Goal: find among 13 indium-doped crystals a crystal whose substitution energy is 1.265 eV, within 0.100 eV. Each candidate was calculated separately with r2SCAN in the unnamed plane-wave code.

From earlier calculations we had the following values of distance to the site's neighbours for the candidates.

```
candidate	crystal structure	defect	mean distance to neighbours (Å)
GaCo	CsCl type	In-doped, cell of 32 atoms	2.55
Sr2SnO4	Cmce	In-doped, cell of 28 atoms	2.12
LaIrGe3	I4mm	In-doped, cell of 25 atoms	2.59
Y3Ti3Al2C2	P4mm	In-doped, cell of 30 atoms	3.19
Ge3Sn	P-3m1	In-doped, cell of 32 atoms	2.70
PdSe2	Pa-3	In-doped, cell of 24 atoms	2.80
Mg2GeO4	spinel	In-doped, cell of 56 atoms	2.04
MgZn2S3	R3m	In-doped, cell of 48 atoms	2.62
ZrSnSe4	–	In-doped, sheet, cell of 36 atoms	2.78
SrAl2GaSi	P-3m1	In-doped, cell of 40 atoms	2.78
GeO2	Pbcn	In-doped, cell of 24 atoms	2.10
ZnH4SeN2	P2_1	In-doped, cell of 32 atoms	2.37
Ti3PbO7	P2_1/m	In-doped, cell of 44 atoms	2.16
```

The choice followed earlier results for indium-doped crystals, in which a larger distance to the site's neighbours was mostly accompanied by a lower substitution energy.

The first candidate was In-doped Y3Ti3Al2C2, and its substitution energy came out as −0.336 eV. Since the result was too low, we chose In-doped Ge3Sn, with a smaller distance to the site's neighbours (2.70 Å). Its result was 0.558 eV. From a linear estimate through the last two results, the target lay near a distance to the site's neighbours of 2.31 Å. Of the candidates left, In-doped ZnH4SeN2 came closest with 2.37 Å. It gave 1.648 eV. A straight line through the last two results put the target at a distance to the site's neighbours of about 2.49 Å. The nearest remaining candidate was In-doped GaCo (2.55 Å), which gave 1.309 eV. This was the crystal we were looking for, so the search ended after four runs.